A density to order: choosing from crystals that contain hafnium

The task: find among 11 crystals that contain hafnium one whose density is 2.656 g/cm³, within 0.200 g/cm³. I worked through the candidates one at a time with SevenNet-l3i5 in SevenNet 0.13.0. The mean atomic mass is already known for all candidates, as listed here:

```
candidate	mean atomic mass (u)
Hf2SiGeO8 (I-4m2)	48.8
HfRuSi2 (Pmma)	83.9
HfSiC2 (P3m1)	57.6
HfSi3O8 (Fmm2)	32.6
Zr2Hf4C3N3 (Pm)	81.2
Zr2HfPb3O9 (Amm2)	75.1
HfCdO3 (Cm)	67.8
CeHf3Si4 (Pm)	98.5
Ba3Zr2HfO9 (Cmmm)	61.1
HfNi2 (cubic Laves)	98.6
HfNb3O8 (Pmmm)	48.8
```

Among crystals that contain hafnium, earlier results suggest that a higher mean atomic mass mostly goes with a higher density. That gave me a way to choose.

I started with Zr2Hf4C3N3, which gives 10.921 g/cm³. That is too high, so next comes a crystal with a lower mean atomic mass: HfSi3O8, with 32.6 u. It gives 2.611 g/cm³. That value is what I was looking for, so the search ends with this crystal.